**Screening crystals of space group Cm for a target minimum direct gap**

Using CP2K 2026.2 with LDA, the workflow calculates the minimum direct gap of 12 crystals of space group Cm one by one until it finds a value of 3.447 eV, within 0.080 eV.

Earlier calculations already provide the formation energy for every candidate, and these values are collected in the following table.

| candidate | formation energy (eV/atom) |
|---|---|
| Mg2GeSnO4 | −1.913 |
| Sc2GaBiO6 | −2.709 |
| AlGaO3 | −2.723 |
| Ga7As2P3N2 | −0.340 |
| ScCuI3Br | −1.312 |
| AlGa3P4 | −0.471 |
| Al2GaIn2N5 | −0.911 |
| ScIn2BN4 | −0.617 |
| AlIn3N4 | −0.535 |
| Cd4Te3S | −0.413 |
| Bi2Sb2Te3S3 | −0.194 |
| Al7As2P3N2 | −0.713 |

In earlier results for crystals of space group Cm, crystals whose formation energy is higher mostly have a minimum direct gap that is smaller, which serves as a guide for the selection. For Ga7As2P3N2, the first crystal calculated, the minimum direct gap is 0.426 eV. Since the result lies below the target, a crystal with a lower formation energy is taken next: AlGaO3, at −2.723 eV/atom, which gives 3.394 eV. This crystal is therefore the one the search was looking for, and the search ends after two runs.